Using PBE in VASP 6.6.1, we searched for the biaxial strain in the (111) plane giving a volume per atom of 11.24 Å³ for Ni (fcc), to within 0.02 Å³. Only the settings 0, +0.8, +1.6 and +2.4 % were accessible to the calculations.

Starting at 0 %, we obtained 10.87 Å³.

Because stretching a crystal usually gives it more volume, and the value so far was too low, we moved to +1.6 %. It gave 11.12 Å³.

Following a straight line through the previous two runs to about +2.37 %, we ran at the nearest setting, +2.4 %, and obtained 11.24 Å³.

The value was within the tolerance, which ended the search.